Out of 13 films with (010) faces that contain tungsten, which one has a surface energy of 3.21 J/m² (within 0.10 J/m²)? To find out, we calculated the surface energy for the candidates one after the other, using PET-MAD-S 1.6 in UPET. Earlier calculations give us the mean nearest-neighbour distance of each candidate, listed in the following table.

```
candidate	crystal structure	film	mean nearest-neighbour distance (Å)
W2MoSi3Ge3(010)	Cm	9.3 Å	2.556
Ta2W2Mo(010)	Fmm2	4.6 Å	2.640
W2MoSi5Ge(010)	Cm	6.8 Å	2.547
TaW3Si8(010)	Cmmm	3.9 Å	2.503
TaWSi(010)	Ima2	9.0 Å	2.517
W3Si5Ge(010)	Imm2	9.8 Å	2.564
TaWC2(010)	C2/m	7.8 Å	2.106
W3MoSi8(010)	Cmmm	7.9 Å	2.538
W5Mo(010)	Cmmm	8.9 Å	2.670
RhWS2O2(010)	Cmmm	8.0 Å	2.108
SrW2O6(010)	C2/m	8.8 Å	1.913
NbWSi4(010)	P2_1/m	6.9 Å	2.572
ZrWN2O2(010)	Pc	15.3 Å	1.921
```

Earlier results for films with (010) faces that contain tungsten show that those with a larger mean nearest-neighbour distance mostly have a higher surface energy. We used this to guide which candidate to try.

1. For NbWSi4(010), our first candidate, we get a surface energy of 2.20 J/m².
2. That falls short of the target. Moving to a larger mean nearest-neighbour distance, we tried W5Mo(010) at 2.670 Å, which gives 3.43 J/m².
3. A linear estimate based on the last two results gives a mean nearest-neighbour distance of about 2.652 Å. Of the remaining crystals, Ta2W2Mo(010) is closest at 2.640 Å, and its result is 2.96 J/m².

So the search stops here. To reach the target of 3.21 J/m², the mean nearest-neighbour distance would need to lie between 2.640 Å and 2.670 Å, judging from our results and the rule behind the search. None of the untried candidates has a mean nearest-neighbour distance in that window. The nearest result came from W5Mo(010), at 3.43 J/m².